The question was which of 11 crystals that contain gallium has a minimum direct gap of 2.4 eV, within 0.1 eV. The minimum direct gap was calculated with HSE06@PBE in GPAW, for one candidate at a time. The calculations were done on structures that had previously been relaxed with PBE+D3(BJ). The following table lists the mean atomic mass of each candidate, as already known:

| candidate | structure | mean atomic mass (u) |
|---|---|---|
| Ga6In6TeSe9S2 | P31m | 84 |
| Ga2In2SeS3 | P3m1 | 68 |
| GaIn3Te4 | P3m1 | 116 |
| GaN | P6_3mc | 42 |
| GaTlS2 | P3m1 | 85 |
| Al3Ga5Se6S2 | P3m1 | 60 |
| Ga4Se3S | P-6m2 | 68 |
| Ga2SeS | P-3m1 | 63 |
| Ga2SeS | Cm | 63 |
| Ga8Te3Se3S2 | Cm | 78 |
| Ga2In6Se5S3 | P3m1 | 82 |

Earlier results for crystals that contain gallium show that those with a higher mean atomic mass mostly have a smaller minimum direct gap, and this was used to guide the choice of candidates. The first candidate taken was Ga4Se3S, and its minimum direct gap came out as 1.5 eV. Too low, so the search moved to a lower mean atomic mass, choosing GaN at 42 u. It gave 2.4 eV. After two runs, GaN was found to meet the target, with 2.4 eV.